The aim is to determine the biaxial strain in the (110) plane at which the density of Au (fcc) reaches 19.005 g/cm³ to within 0.030 g/cm³. The question is addressed through calculations with PBEsol in the unnamed plane-wave code. Runs were possible at -1.5, 0, +1.5 and +3 % only, and the discussion below is confined to these settings.

Beginning at 0 %, the first run returns 19.235 g/cm³. At +1.5 %, the calculation gives 19.005 g/cm³. This setting was selected because the preceding value was too high and because stretching a crystal usually lowers its density. The result agrees with the target of 19.005 g/cm³ to within the tolerance, so no further runs are required.